### Selecting among films with (10-11) faces by maximum atomic spin moment

Which of 8 films with (10-11) faces has a maximum atomic spin moment of 2.780 μB, within 0.080 μB? To answer this, the candidates are calculated one at a time with PBE in VASP 6.6.1.

The following table collects known values. It lists the density of states near the Fermi level of each candidate, as found in earlier calculations.

```
candidate,crystal structure,film,DOS within 0.2 eV of the Fermi level (states/eV per atom)
Ni4Pd(10-11),R-3m,4.5 Å,1.893
VNi2S2(10-11),–,"8 Å, V at the surface",0.821
NiPd(10-11),R-3m,4.6 Å,1.825
FeCu4(10-11),R-3m,6.6 Å,0.542
CrNi2S2(10-11),–,"8 Å, Cr at the surface",0.588
Al4Co(10-11),R-3m,9.8 Å,0.608
AlCo(10-11),R-3m,4.7 Å,0.623
Ni2Cu3(10-11),R-3m,8.7 Å,0.861
```

The choice is guided by earlier results. For films with (10-11) faces, those with a higher density of states near the Fermi level mostly show a smaller maximum atomic spin moment. The first calculation is for Ni4Pd(10-11). Its maximum atomic spin moment is 0.848 μB. This lies below the target. A crystal with a lower density of states near the Fermi level is tried next: VNi2S2(10-11), at 0.821 states/eV per atom. The result is 1.819 μB. This is too low. So the next candidate should have a lower density of states near the Fermi level. It is FeCu4(10-11), with a density of states near the Fermi level of 0.542 states/eV per atom. It gives 2.743 μB. This crystal is the one sought. The search took three runs.